The goal is to find the thickness of a film with (110) faces that gives CuCl (zinc blende) a band gap of 1.358 eV, within 0.030 eV. Calculations with PBEsol in SIESTA are used for this. We were limited to runs at 3.8, 5.6, 7.5 and 9.4 Å.

The first calculation is at 7.5 Å. The result is 1.557 eV. This is too high. One result is not enough to tell which way to change the setting. I therefore tried 5.6 Å, which gives 1.657 eV. The value moved away from the target. I therefore switched to the other side, to 9.4 Å. The result is 1.348 eV. The result matches 1.358 eV within the tolerance. So the search stops after three runs.